Among 11 crystals that contain silicon, we want one whose mean nearest-neighbour distance is 1.769 Å, within 0.040 Å. The mean nearest-neighbour distance comes from LDA calculations in VASP, one crystal at a time.

The table below lists the known mean atomic mass of each candidate.

| candidate | structure | mean atomic mass (u) |
|---|---|---|
| SiSnTe2S2 | Pm | 77.69 |
| Fe2SiO4 | spinel | 29.11 |
| TaSiSb | P4/nmm | 110.27 |
| SiGe5 | P-3m1 | 65.21 |
| TiSi3Ge4 | P-43m | 52.83 |
| Si2Ge3Sn | Imm2 | 65.46 |
| RuSi | CsCl type | 64.58 |
| GaSi3 | Fm-3m | 38.49 |
| SiSn3O8 | Immm | 42.68 |
| Si2GeO6 | C222 | 24.98 |
| RuSi | NiAs type | 64.58 |

For crystals that contain silicon, earlier results show that a higher mean atomic mass mostly goes with a larger mean nearest-neighbour distance. We use this to pick the next candidate.

First we calculate SiSn3O8. Its mean nearest-neighbour distance is 1.891 Å.

Too high. We move to a lower mean atomic mass and choose GaSi3, whose mean atomic mass is 38.49 u. The result is 2.692 Å.

With GaSi3, we are further from the target than before. The rule of thumb is not exact, and the mean atomic mass is not the whole story. We continue. To bring the value down, a crystal with a lower mean atomic mass is needed. Si2GeO6, with a mean atomic mass of 24.98 u, gives 1.621 Å.

The linear estimate for the mean atomic mass is about 26.85 u. No crystal left matches it exactly. Fe2SiO4 comes closest with 29.11 u and gives 1.770 Å.

So this crystal is the one we wanted. We stop.